## Which of the cadmium-doped crystals comes closest to the target substitution energy

Using SevenNet-0+D3(BJ) in SevenNet 0.13.0, we searched among 12 cadmium-doped crystals for one whose substitution energy is 4.22 eV, allowing a deviation of 0.30 eV, and calculated the candidates one by one. Previous calculations provide the change in volume per atom for all candidates, which are summarised in the table that follows.

```
candidate  crystal structure                                                                 defect  change in volume (%)
GaS                 P6_3/mmc  Cd-doped, −2.25% biaxial strain in the (0001) plane, cell of 32 atoms                 0.068
Sc2TaNbO8                 P2                                             Cd-doped, cell of 24 atoms                 3.324
AlBiO3                   R3c                                             Cd-doped, cell of 40 atoms                 3.643
Al2GaInO6                 R3                                             Cd-doped, cell of 40 atoms                 0.547
BiSBr                   Pnma                                             Cd-doped, cell of 24 atoms                -1.038
ScInCu2O4              P-3m1     Cd-doped, −1% biaxial strain in the (0001) plane, cell of 32 atoms                 0.156
Sc3In2N5                R-3m                                             Cd-doped, cell of 30 atoms                 0.884
Al4GaSb5                Imm2                                             Cd-doped, cell of 30 atoms                 0.848
Sc4AlN5                 R-3m                                             Cd-doped, cell of 40 atoms                 2.523
Ga2TeSe                  R3m                                             Cd-doped, cell of 28 atoms                 1.348
Sc2GaN3                P-3m1                                             Cd-doped, cell of 24 atoms                 3.359
Ga2InP3                 P3m1                                             Cd-doped, cell of 24 atoms                 1.960
```

Among cadmium-doped crystals, a larger change in volume per atom has generally gone together with a higher substitution energy in earlier results, so the search was steered accordingly.

1. For Cd-doped Ga2TeSe, the first candidate, the substitution energy turned out to be 0.32 eV.
2. The result was too low. We therefore chose a candidate with a larger change in volume per atom, Cd-doped AlBiO3 with 3.643 %, and obtained 6.59 eV.
3. A linear estimate from the latest two points places the target at a change in volume per atom of about 2.776 %, and Cd-doped Sc4AlN5, whose change in volume per atom of 2.523 % is closest among those left, gave 4.42 eV.

With this result the sought crystal had been found, and no further candidates were examined.